# Looking through crystals of space group R-3m for the right estimated Vickers hardness

To find which of 10 crystals of space group R-3m has an estimated Vickers hardness within 0.80 GPa of 19.40 GPa, I calculated the candidates in turn with MACE-MPA-0, using MACE.

For each candidate, the bulk modulus is known from calculations done before:

```
candidate  bulk modulus (GPa)
GaP                        84
SiGe5N8                   206
Ge5SnN8                   193
Si3Ge3N8                  247
Si3Ge                      81
Si3Sn                      71
Si3C                       89
SiSn                       54
Si5CN8                    295
Ge3Sn3N8                  180
```

I chose with one rule in mind: for crystals of space group R-3m, earlier results show the bulk modulus and the estimated Vickers hardness mostly rise together, so a higher bulk modulus points to a higher estimated Vickers hardness.

For GaP, my first calculation, I got 6.11 GPa. That was too low. I tried Ge5SnN8 next, with a bulk modulus of 193 GPa, which is higher, and found 19.38 GPa. So this is the crystal I was looking for, and I stopped after two runs.